This study identifies, by calculation, the pressure required for the volume per atom of InNi2Sb (P2_1) to equal 15.706 Å³ within 0.100 Å³. All runs use PBE as implemented in VASP. Runs are available exclusively at 0, 4, 8 and 16 GPa, and no intermediate settings were examined.

A first run is performed at 0 GPa and gives 16.843 Å³. The result to date is too high. It is established that pressure lowers the volume per atom, so the search continues with 4 GPa, for which a value of 16.192 Å³ is obtained.

A straight line through the last two runs reaches the target at approximately 7.0 GPa. The nearest available setting, 8 GPa, gives 15.687 Å³. As this matches 15.706 Å³ within the tolerance, the procedure is complete after three runs.